## Protocol: the pressure needed for a target Debye temperature of BP (zinc blende)

Aim: the pressure that brings the Debye temperature of BP (zinc blende) to 1125 K, within 3 K. Method: PBE in Quantum ESPRESSO 7.5. I can run the calculations only at the following settings: 0, 5, 10 and 20 GPa.

I start at 0 GPa. The result is 1063 K. Because the starting setting was already at the edge of the range and its result was too low, the search can only move in one direction. I take 5 GPa and obtain 1082 K. The linear estimate from the last two runs is about 16.3 GPa. The closest setting is 20 GPa. It gives 1124 K. This is close enough to 1125 K, so no further run is needed.